The task is to find which of 12 crystals of space group R3m has an elastic constant C11 of 203.33 GPa, within 10.00 GPa. The elastic constant C11 is calculated for one candidate at a time with SevenNet-l3i5 in SevenNet 0.13.0. Values of volume per atom for each candidate, from earlier calculations, are listed below.

| candidate | volume per atom (Å³) |
|---|---|
| YSbTeSe | 29.45 |
| CoNiRu2Si8 | 13.93 |
| Ti2GaN | 13.11 |
| Zn2Ge2C3 | 12.51 |
| Si9Sn7 | 26.77 |
| AlAgTeS | 21.27 |
| AlAgAu | 17.29 |
| TaNb2Co7Mo3 | 13.20 |
| ZnGeN2 | 11.92 |
| ZnHgSeS | 25.31 |
| HfTi3TaN5 | 10.28 |
| Si7GeC8 | 10.72 |

Among crystals of space group R3m, a larger volume per atom has mostly been found together with a lower elastic constant C11 in earlier results. This trend is used to select candidates.

Si9Sn7 is calculated first and gives 88.72 GPa.

Below target. Next is AlAgAu, with a smaller volume per atom (17.29 Å³). Result: 107.79 GPa.

Since the value is below the target, Zn2Ge2C3 is chosen next for its smaller volume per atom of 12.51 Å³. It yields 204.70 GPa.

With this result the target of 203.33 GPa is met. This is the crystal sought.